The volume per atom of InN (wurtzite) depends on the biaxial strain in the (0001) plane. Runs with PET-OMat-S+D3(BJ) in UPET are used to find where it comes to 15.55 Å³, within 0.03 Å³. Runs can only be done at -2.25, -1.5, -0.75 and 0 %. Nothing in between is available.

Starting at 0 %, the calculation returns 15.75 Å³. So far the result is too high. It is known that stretching a crystal usually gives it more volume. This points to -0.75 % as the next setting, and it gives 15.61 Å³. Not far enough yet, so the search moves on to -1.5 %, which gives 15.46 Å³. Settings -1.5 % and -0.75 % are neighbours, and their results enclose 15.55 Å³. Both miss the tolerance. The best available choice is -0.75 %, giving 15.61 Å³, while a straight line between the two results crosses the target at about -1.05 %.